**Finding the biaxial strain in the (001) plane that gives NaLiSe (half-Heusler) a chosen maximum zone-centre phonon frequency without LO shift**

The goal here is to find the biaxial strain in the (001) plane at which NaLiSe (half-Heusler) has a maximum zone-centre phonon frequency without LO shift of 254.2 cm⁻¹, within 1.0 cm⁻¹. We answer this with PBE, using VASP. The runs can only be made at the following settings: -2.25, -1.5, -0.75 and 0 %.

The first run, at 0 %, gives 235.2 cm⁻¹. The first run used a setting at one end of the range, and its value came out too low. Only settings on one side remain, so the next run uses -0.75 %. It gives 242.3 cm⁻¹.

Following a straight line through the last two points, the target should lie near -2.01 %. So the next run is at -2.25 %, the closest setting, and gives 254.7 cm⁻¹. With this result close enough to 254.2 cm⁻¹, the search ends after three runs.